# Searching crystals that contain nitrogen for a wanted elastic constant C12

To find an elastic constant C12 of 207.0 GPa within 4.0 GPa among 8 crystals that contain nitrogen, we calculated the candidates one at a time with PBE+D3(BJ) in the unnamed code. From earlier calculations, the candidates have the following values of mean nearest-neighbour distance:

```
candidate            mean nearest-neighbour distance (Å)
B4PN3 (P-6m2)                                      1.572
ZnSiN2 (R3m)                                       1.779
ZrTiTe2N (R3m)                                     2.474
Al4B4AsP3N4 (P-6m2)                                1.829
AlBPN (P-6m2)                                      1.823
YGaN2 (P-4m2)                                      2.074
Zn2NCl (R3m)                                       2.048
MgSiN2 (R3m)                                       1.782
```

The choice is guided by earlier results for crystals that contain nitrogen, where the elastic constant C12 is mostly lower when the mean nearest-neighbour distance is larger.

First up is YGaN2. Its elastic constant C12 comes out at 64.5 GPa. Since that is too low, we pick B4PN3, whose mean nearest-neighbour distance is smaller at 1.572 Å. Its result is 209.0 GPa. This crystal is the one we were after, and the search ends.